This study addressed the strain along [100] under uniaxial stress required for a volume per atom of 25.906 Å³ in MgZnCd2Se4 (Amm2), within 0.020 Å³. The volume per atom was calculated with PBEsol using Quantum ESPRESSO 7.5. Only the settings -3.6, -2.4, -1.2 and 0 % were available for the calculations.

The search began at 0 %, which gave 26.104 Å³.

The result was too high, so the next setting was taken on the side indicated by the relation that stretching a crystal usually gives it more volume. −2.4 % was then calculated, giving 25.908 Å³. With this value within the tolerance, the search ended.